Calculations with PET-OMat-S+D3(BJ), run in UPET 0.3.1, can tell us at which pressure the lattice parameter a of Zr2I3Br3 (Pm) comes to 6.5629 Å, within a tolerance of 0.0100 Å. Only the following settings can be computed: 0, 0.5, 1 and 1.5 GPa.

A first calculation at 0 GPa yields 6.8070 Å. It is known that pressure usually shortens the lattice parameters. Because the result obtained so far is too high, the next run uses 0.5 GPa, and it yields 6.7143 Å. Drawing a straight line through the two most recent results points to about 1.32 GPa. We take the closest setting, 1.5 GPa, and get 6.5688 Å. That result lies within the tolerance, and the search ends here, after three runs.